Finding the share of As replaced by P that gives GaAlAs2 (Cm) a desired lattice parameter a

We next determine the share of As replaced by P that gives GaAlAs2 (Cm) a lattice parameter a of 17.7155 Å, within 0.0400 Å, through a series of SevenNet-l3i5 calculations in SevenNet 0.13.0. Runs are available at 0, 16.7, 66.7, 83.3 and 100 % and at no other settings.

The first run, at 83.3 %, gives 17.0469 Å. This is too low. We needed a second point to see which direction helps and chose 66.7 %, which gives 17.1461 Å.

Since the previous step had not gone far enough, we moved further in the same direction, to 16.7 %, which gives 17.5261 Å. The direction was right, but the step was too small. A run at 0 % gives 17.7124 Å. This is within the tolerance of the target value, so the search ends here after four runs.